The aim is to find the biaxial strain in the (10-10) plane at which the mean nearest-neighbour distance of SiGe (R-3m) reaches 2.438 Å, within 0.001 Å. Calculations with PET-OMat-S in UPET are used to answer this. The choice is limited to 0, +1, +2 and +3 %, because runs were possible only at these settings.

Starting at 0 % gives a value of 2.415 Å. Up to this point the value was too low. It is known that stretching a crystal usually moves its atoms apart, so the search moved to +2 % and obtained 2.434 Å. The last step was in the right direction but too short. Continuing to +3 % gives 2.438 Å. The result lies close enough to 2.438 Å to count as a match, and the search stopped here.